Dependence of the volume per atom of BaPbTeSe (R3m) on strain along [0001] under uniaxial stress

For BaPbTeSe (R3m), the strain along [0001] under uniaxial stress is varied until the volume per atom lies within 0.008 Å³ of 34.785 Å³. The volume per atom at each setting is calculated with PET-OMAD-S in UPET. Runs are available only at -0.5, 0, +0.5 and +1 %.

We begin at 0 % and obtain 34.734 Å³.

The result so far is too low. Since stretching a crystal usually gives it more volume, the next run uses +0.5 %, which gives 34.784 Å³.

The result matches the target of 34.785 Å³ within the tolerance, so the search stops after two runs.